**Which biaxial strain in the (001) plane gives TaNO (C2/m) the minimum direct gap we want**

At what biaxial strain in the (001) plane does the minimum direct gap of TaNO (C2/m) come to 2.384 eV (within 0.007 eV)? To find out, we ran PBEsol calculations in VASP 6.6.1. The available settings are -1.6, -0.8, 0, +0.8 and +1.6 %, and no others can be run.

Starting at −1.6 %, we get 2.457 eV.

The first run already used the setting at one end of the range, and the result came out too high. That leaves only the settings on one side, so the next run uses 0 %, which gives 2.405 eV.

A straight line through the last two runs reaches the target at about +0.65 %. The nearest available setting is +0.8 %, which gives 2.372 eV.

Neither 0 % nor +0.8 % gets within the tolerance, even though the target of 2.384 eV lies between their results and no other setting sits between them. +0.8 % comes closest with 2.372 eV. Drawing a straight line between the two results gives about +0.51 % for the target.